The task: among 10 crystals of space group R-3c, find a crystal with a band gap of 2.32 eV, within 0.20 eV. VASP 6.6.1 with LAK calculates one candidate after another. PBEsol provides the relaxed crystal structures that these calculations start from.

Each candidate comes with a known mean atomic mass, as listed below:

```
candidate  mean atomic mass (u)
Au2I3                    154.93
Pd2RuBi3                 156.81
LaAlO3                    42.78
NiCO3                     23.74
LiNO3                     13.79
Cs6Cl4O                   86.84
Ga2O3                     37.49
V2O3                      29.98
Cs6Br4O                  103.01
CaCO3                     20.02
```

The choice follows a trend from earlier results for crystals of space group R-3c: those with a higher mean atomic mass mostly have a smaller band gap.

A first calculation for Pd2RuBi3 yields 0.00 eV. The result lies below the target. We therefore turn to Cs6Br4O, whose mean atomic mass of 103.01 u is lower, and obtain 2.19 eV. With this result, the search has found the crystal it needs.